**Which biaxial strain in the (010) plane gives Si2GeO6 (C222) the wanted in-plane stress**

I looked for the biaxial strain in the (010) plane that brings the in-plane stress of Si2GeO6 (C222) to 1.9 GPa, within 0.4 GPa, using PBEsol in Quantum ESPRESSO and trying one setting after another. The settings open to us are -2, -1, +1 and +2 %, and no other values can be run.

The first setting was -1 %, with a result of -1.8 GPa. The value so far was too low, and since more stretching needs more tensile stress, the next setting had to lie on the side that corrects this. I chose +2 %, which gave 3.5 GPa. A linear estimate from the last two runs gives roughly +1.1 %, and since +1 % is the nearest available setting, I ran that and obtained 1.8 GPa. Since this lies within the tolerance, the search was complete after three runs.